Finding the biaxial strain in the (100) plane at which LiZrNbAg (Pmm2) reaches a given volume per atom

LiZrNbAg (Pmm2): which biaxial strain in the (100) plane gives a volume per atom of 18.557 Å³, to within 0.040 Å³? Calculations with PBE in the unnamed plane-wave code should answer this. Only -1, 0, +1 and +2 % can be run, and nothing else is available.

At 0 % the result is 18.300 Å³. +1 % next, because the value is too low and stretching a crystal usually gives it more volume. Result: 18.557 Å³. That meets the target of 18.557 Å³ within tolerance. No further runs needed.